We want to find which of 15 crystals of space group Cm that contain selenium has a band gap of 0.47 eV, within 0.03 eV. We calculate the band gap for one candidate at a time with PBE in VASP.

The following table shows the formation energy of the candidates, which earlier calculations provide.

```
candidate      formation energy (eV/atom)
Al4TeSe2S                          -0.405
MgSnPb3Te2Se3                      -0.554
ZnCdHg3Te4Se                       -0.294
MnHg5Te4Se2                        -0.182
In3SbTe5Se                         -0.246
Au2As2TeSe2S3                       0.038
ZnCdSnPb2Se5                       -0.471
Cd6HgTe6Se                         -0.433
Bi5Sb3Te3Se3                       -0.168
Cd3Pb2TeSe4                        -0.474
LuScTa2Se8                         -0.927
Sn4TeSe2S5                         -0.297
Pb6TeSe3S2                         -0.477
Cs5AgSe2S                          -0.853
Ge6SnTe6Se                         -0.131
```

To choose the next candidate, I rely on earlier results for crystals of space group Cm that contain selenium: those with a higher formation energy mostly have a smaller band gap. For the first candidate, ZnCdSnPb2Se5, we obtain 0.39 eV. With the result below the target, we turn to a lower formation energy. The candidate MgSnPb3Te2Se3 has a formation energy of -0.554 eV/atom and gives 0.48 eV. The result falls within the tolerance, so this is the crystal the search is after.